The target is a mean nearest-neighbour distance of 2.207 Å for Zr2WMo3N6 (P3m1), with a tolerance of 0.002 Å. The biaxial strain in the (11-20) plane is varied, and each setting is calculated with r2SCAN in VASP 6.6.1. Only the values -2, -1, 0, +1 and +2 % can be sampled in the calculations.

At 0 %, the first run gives 2.195 Å. The value so far is too low. We know that stretching a crystal usually moves its atoms apart. The next run therefore used +1 %. It gave 2.202 Å. A straight line through the last two runs reaches the target at about +1.7 %. The nearest available setting is +2 %, which gives 2.210 Å. The results for +1 % and +2 % lie on either side of the target of 2.207 Å. These settings are neighbours. Neither is within the tolerance, so no setting fits. The nearest result is 2.210 Å, from +2 %. Between the two, a straight line reaches the target at about +1.6 %.